Adjusting biaxial strain in the (0001) plane to bring HgPt2Te3 (P-3m1) to a target density

Target for HgPt2Te3 (P-3m1): a density of 10.610 g/cm³, within 0.020 g/cm³. I vary the biaxial strain in the (0001) plane and calculate each setting with r2SCAN in VASP. My calculations are restricted to -3, -2, -1 and 0 %, so the answer has to come from those runs.

The first setting I try is −3 %. Result: 10.906 g/cm³. The value so far is too high. Since stretching a crystal usually lowers its density, I moved to −1 %, which gives 10.696 g/cm³. From a straight line through the last two runs the target should lie at about −0.2 %. At 0 %, the closest I can use, I get 10.601 g/cm³. That is inside the tolerance, and I need no further runs.